We want to find the biaxial strain in the (010) plane at which LaSO (Cmce) has a mean nearest-neighbour distance of 2.270 Å, within 0.001 Å. The runs are done with SCAN in VASP 6.6.1. Keep in mind that calculations are available only at -3.6, -2.4, -1.2 and 0 %, so the answer has to be one of these settings.

Starting at -3.6 %, we find 2.262 Å. So far the result is too low. Recall that stretching a crystal usually moves its atoms apart. Following that, we try -2.4 % next and obtain 2.270 Å. This is within the tolerance, so the search stops here.